The goal was to find, among 9 crystals that contain scandium, a crystal with a formation energy of -2.51 eV/atom, give or take 0.10 eV/atom. Candidates were calculated one by one with r2SCAN in GPAW 26.7.0.

Below are the candidates together with their mean nearest-neighbour distance, as found in earlier calculations.

\begin{tabular}{lr}
\hline
candidate & mean nearest-neighbour distance (Å) \\
\hline
ScNi2Sn (Heusler) & 2.69 \\
Y2Sc3InN6 (C2/m) & 2.29 \\
Na3ScCl4F2 (I4/mmm) & 2.35 \\
ScInBiN3 (I4mm) & 2.24 \\
BaSc2B2O7 (R32) & 1.62 \\
ScNiAs (half-Heusler) & 2.51 \\
LaScTa2O8 (I-4) & 1.96 \\
Sc4CuAu3 (Im-3m) & 2.91 \\
ScNbPb2O6 (Amm2) & 2.02 \\
\hline
\end{tabular}

Previous calculations on crystals that contain scandium had shown a tendency for the formation energy to be higher when the mean nearest-neighbour distance was larger. That tendency guided which candidate came next. ScNiAs was calculated first. Its formation energy came to -1.10 eV/atom. With the result too high, the next pick was ScNbPb2O6, whose mean nearest-neighbour distance was smaller at 2.02 Å. It gave -2.53 eV/atom. The match was close enough to -2.51 eV/atom, and the search among the crystals ended with this one.